Using SevenNet-0+D3(BJ) in SevenNet 0.13.0, we looked for the pressure at which the lattice parameter a of Ta2VSbO10 (Pm) equals 6.24 Å to within 0.01 Å. The settings open to us are 0, 5, 10 and 20 GPa, and no runs are possible in between.

The search begins at 10 GPa, where the value is 6.14 Å. Our current value is too low. Physics points the way here: pressure usually shortens the lattice parameters. Following that, we moved to 5 GPa and obtained 6.18 Å.

Fitting a straight line through the two most recent results gives about −2.5 GPa, and the nearest setting, 0 GPa, yields 6.24 Å. This meets the tolerance, and the search is finished.